### Tuning the volume per atom of Cu3Pd (Cu3Au type) through the biaxial strain in the (001) plane

For Cu3Pd (Cu3Au type), I determine with PET-OMat-S calculations in UPET 0.3.1 the biaxial strain in the (001) plane at which the volume per atom comes to 12.67 Å³ within 0.02 Å³. I could only run calculations at -2, -1, 0, +1 and +2 %, so the answer is restricted to these settings.

The initial run at 0 % gives a value of 12.77 Å³. At this point my result was too high. It is known that stretching a crystal usually gives it more volume, so the next setting I chose was -2 %, and it yielded 12.59 Å³.

A straight line through the last two runs reaches the target at about -1.1 %. The nearest available setting is -1 %, which gives 12.68 Å³. This is close enough to 12.67 Å³ to meet the tolerance, and I stopped there.